We want to find the pressure at which NaS (P-62m) has a mean nearest-neighbour distance of 2.499 Å, give or take 0.002 Å. To get there, we run PET-OMAD-S in UPET. Keep in mind that the choices are 0, 0.5, 1 and 2 GPa. We can't do a run at any other setting.

Our first run is at 0 GPa, and it comes out at 2.507 Å. The value so far is too high, and we know that pressure usually brings the atoms closer together. That points us to 1 GPa, which gives 2.490 Å. A straight line through the last two runs hits the target at about 0.47 GPa. The nearest setting we can use is 0.5 GPa, which gives 2.498 Å. That's within the tolerance of the target, so we can stop here.

For reference, this is the full list of runs, kept in the order we ran them.

| pressure (GPa) | mean nearest-neighbour distance (Å) |
|---|---|
| 0 | 2.507 |
| 1 | 2.490 |
| 0.5 | 2.498 |